### Reaching a target electron affinity in ZnS (wurtzite) by varying the thickness of a film with (10-10) faces

The task is to find the thickness of a film with (10-10) faces that brings the electron affinity of ZnS (wurtzite) to 3.313 eV, within 0.006 eV. Each run is an HSE06@PBE calculation in GPAW. These calculations use structures that were relaxed with PBEsol. Only the settings 6.6, 9.8, 13.1 and 16.4 Å are open to us.

First run: at 6.6 Å, the result is 3.211 eV. The search starts at the edge of the range of settings. That first value is already too low. So every remaining candidate lies on one side. Next comes 13.1 Å. The result is 3.310 eV. The result is close enough to 3.313 eV. The search is complete after two runs.